## Which strain along [001] under uniaxial stress gives IrWO6 (P4/mmm) the wanted volume per atom

The target is a volume per atom of 13.663 Å³ for IrWO6 (P4/mmm), with a tolerance of 0.030 Å³. The setting varied is strain along [001] under uniaxial stress. Each run is an r2SCAN calculation in VASP. No setting other than -2.4, -1.2, 0, +1.2 and +2.4 % is open for a run.

First run: 13.525 Å³ at 0 %. The last result was too low. The choice of the next setting follows from the fact that stretching a crystal usually gives it more volume. That setting is +1.2 %. It yields 13.661 Å³. That is within the allowed distance from 13.663 Å³. The search is complete.